# The in-plane stress of TiSe2O6 (P2_1/c) as a function of biaxial strain in the (100) plane

Calculations with SevenNet-0, run in SevenNet 0.13.0, were set up to find the biaxial strain in the (100) plane at which the in-plane stress of TiSe2O6 (P2_1/c) reached -1.46 GPa, give or take 0.10 GPa. Only a fixed set of settings was available for the simulations: -3, -1.5, +1.5 and +3 %.

At +1.5 %, the starting point, the result was 0.17 GPa. With the current value too high, the search drew on a basic fact: more stretching needs more tensile stress. Following it, the next run was made at -3 % and gave -1.49 GPa. That settled it. The result lay within the tolerance, and two runs had been enough.